# NaCl (rock salt): finding the pressure that gives the wanted Young's modulus

Aim: find the pressure at which NaCl (rock salt) has a Young's modulus of 46.35 GPa, within 1.00 GPa. The runs use PBEsol in Quantum ESPRESSO. The set-up allows 0, 2, 4 and 6 GPa only, so any answer has to come from one of these.

Starting at 6 GPa, the result is 57.80 GPa.
Value too high on the first run, at the limit of the range. With only one side left to try, 4 GPa is the obvious next step. It returns 52.18 GPa.
On a straight line through the last two results, the target would lie at about 1.9 GPa. The nearest setting to hand is 2 GPa. It gives 45.79 GPa.
That is near enough to 46.35 GPa. Search finished after three runs.

For the record, every run described above, oldest first:

```json
[
  {"pressure (GPa)": 6, "Young's modulus (GPa)": 57.80},
  {"pressure (GPa)": 4, "Young's modulus (GPa)": 52.18},
  {"pressure (GPa)": 2, "Young's modulus (GPa)": 45.79}
]
```